Here we search for one setting. What share of O replaced by N brings the lattice parameter c of SrLaCuO4 (I4mm) to 12.3197 Å? We accept any result within 0.0040 Å. The runs use VASP 6.6.1 with PBEsol. Our choice is limited to 0, 5, 12.5 and 25 %. Any other setting is outside what we can compute.

We start at 25 %. The result is 12.2327 Å. We started at the extreme setting. The value was too low. So we can only move in one direction, and 12.5 % comes next. It gives 12.2386 Å. We are closer, yet not there. Going further, to 5 %, we get 12.2818 Å. The value improved but has not reached the target. We push on to 0 %. This gives 12.3214 Å. That meets the target of 12.3197 Å. The answer is 0 %, with 12.3214 Å. It took four runs. Between the runs, interpolation places exactly 12.3197 Å near 0.21 %.